Among 12 films with (101) faces, one with a work function of 3.80 eV (within 0.05 eV) is sought. Candidates are calculated one after the other with r2SCAN in the unnamed plane-wave code. For each candidate, mean nearest-neighbour distance is already known from earlier calculations and is listed here:

| candidate | crystal structure | film | mean nearest-neighbour distance (Å) |
|---|---|---|---|
| Zr2Ta10Si3(101) | – | 10 Å, Zr at the surface | 2.60 |
| TlNi2S2(101) | I4/mmm | 3.6 Å | 2.32 |
| ThBiSe(101) | P4/nmm | 11.6 Å | 3.04 |
| TaMoN(101) | P4/nmm | 5.7 Å | 2.10 |
| CrAl(101) | P4/nmm | 10.6 Å | 2.42 |
| V8Pt(101) | – | 11 Å, V at the surface | 2.47 |
| Hf2Nb6Ru(101) | – | 9 Å, Hf at the surface | 2.72 |
| Ti2Pd(101) | I4/mmm | 11.8 Å | 2.68 |
| TiTa4Mo5(101) | P4/mmm | 9.4 Å | 2.63 |
| Th3Si2(101) | P4/mbm | 7.3 Å | 2.80 |
| Sc3AlCu2(101) | P4/mmm | 6.1 Å | 2.67 |
| Co2Sn3Bi(101) | – | 8 Å, Bi at the surface | 2.60 |

Since earlier results for films with (101) faces show that a smaller work function is mostly found together with a larger mean nearest-neighbour distance, the candidates were chosen accordingly.

The search begins with Ti2Pd(101). Its work function comes out as 3.24 eV.

To bring the result up, CrAl(101) was tried, having a smaller mean nearest-neighbour distance of 2.42 Å. It gives 3.84 eV.

This crystal meets the tolerance and is the one that was looked for.